### Dependence of the volume per atom of Ba2ZrSnO6 (P4/mmm) on biaxial strain in the (001) plane

The question is which biaxial strain in the (001) plane brings the volume per atom of Ba2ZrSnO6 (P4/mmm) to 15.57 Å³, within 0.05 Å³. It is answered by MACE-MPA-0 calculations carried out with MACE 0.3.16. Runs are available at -2.4, -1.2, 0, +1.2 and +2.4 % and at no intermediate or further settings.

Starting at −1.2 %, the calculated value is 14.80 Å³. It is known that stretching a crystal usually gives it more volume. With the current value too low, this points to +1.2 % as the next setting. The run gave 15.30 Å³. A straight line through the last two runs reaches the target at about +2.5 %. The nearest available setting is +2.4 %, which gives 15.57 Å³. This is within the tolerance, so the search ends after three runs.

For reference, the runs described above are collected in the table below in the order in which they were made.

```
strain (%)	volume per atom (Å³)
-1.2	14.80
1.2	15.30
2.4	15.57
```